To find the pressure at which the lattice parameter c of TiNiSi2Ge2 (C2) comes to 4.8100 Å (within 0.0070 Å), I did a series of LDA calculations with CP2K. For the setting itself, the options are limited to 0, 5, 10 and 20 GPa.

I started at 0 GPa, which gave 4.8775 Å. With the current value too high, and given that pressure usually shortens the lattice parameters, the sensible next step was 5 GPa. It produced 4.8452 Å.

A straight line through the last two runs reaches the target at about 10.4 GPa. The nearest setting available is 10 GPa, which gave 4.8113 Å. That was close enough, so the search ended after three runs.

Below is a table of all the runs described above, in the order I made them.

| pressure (GPa) | c (Å) |
|---|---|
| 0 | 4.8775 |
| 5 | 4.8452 |
| 10 | 4.8113 |